### Search among crystals that contain zirconium for a given band gap

Out of 15 crystals that contain zirconium, I want one whose band gap comes to 0.59 eV within 0.05 eV. The calculations use r2SCAN in the unnamed plane-wave code, and I do them for one candidate at a time. I did not relax the structures in this step. They had been relaxed with r2SCAN+D3(BJ) beforehand.

Known values of the mean atomic mass for all candidates:

```
candidate,mean atomic mass (u)
ZrTaSn2Se8 (P2/m),95
Zr3SeS5 (R3),57
ZrHfV2Se8 (C2/m),84
ZrHfTe2Se2 (P2/m),114
Zr2Se3S (Cm),75
ZrSeS (C2/m),67
ZrSnSe2S2 (P3m1),72
ZrS2 (CdI2 type),52
NaZr2HO5 (Cm),32
Zr3TiSe8 (Pmm2),79
ZrHf3Se3S5 (Cm),85
ZrHf3Te3Se3S2 (Cm),109
ZrWS4 (P-3m1),67
Zr3Hf2S10 (C2/m),63
ZrHf2Te2S4 (C2/m),92
```

Earlier results for crystals that contain zirconium show that those with a higher mean atomic mass mostly have a smaller band gap. This relation guides the choice among the candidates. The first calculation, for NaZr2HO5, gives a band gap of 3.27 eV. That is too high, so the next candidate should have a higher mean atomic mass. I chose ZrTaSn2Se8, whose mean atomic mass is 95 u. It gives 0.00 eV. Linear estimate from the last two results: a mean atomic mass of about 84 u. Nearest remaining candidate: ZrHfV2Se8, with 84 u. Result: 0.00 eV. Below the target, so next comes ZrSeS, whose mean atomic mass is lower at 67 u. It gives 0.91 eV. A linear estimate from the last two results points to a mean atomic mass near 73 u. The closest remaining crystal is ZrSnSe2S2, at 72 u, which gives 0.87 eV. Since the result is above the target, I picked a crystal with a higher mean atomic mass: Zr3TiSe8, at 79 u. It gives 0.61 eV. This is the crystal I was looking for, so the search ends here.